Adjusting biaxial strain in the (0001) plane to reach a target density in Hf2WMo2C5 (R-3m)

Calculations with PET-OMat-S in UPET 0.3.1 are used to find at which biaxial strain in the (0001) plane the density of Hf2WMo2C5 (R-3m) equals 12.161 g/cm³, within 0.020 g/cm³. Calculations are available only at -3, -2, -1 and 0 %.

A first run at 0 % yields 11.748 g/cm³. So far the value is too low. It is known that stretching a crystal usually lowers its density, and this points to -1 % as the next setting. The calculation there gives 11.881 g/cm³.

Drawing a straight line through the last two results puts the target near -3.1 %. The run is made at -3 %, the nearest available setting, and gives 12.153 g/cm³. This meets the target of 12.161 g/cm³ within the tolerance, which ends the search.

The runs are listed here in the order in which they were made.

```json
[
  {"strain (%)": 0, "density (g/cm³)": 11.748},
  {"strain (%)": -1, "density (g/cm³)": 11.881},
  {"strain (%)": -3, "density (g/cm³)": 12.153}
]
```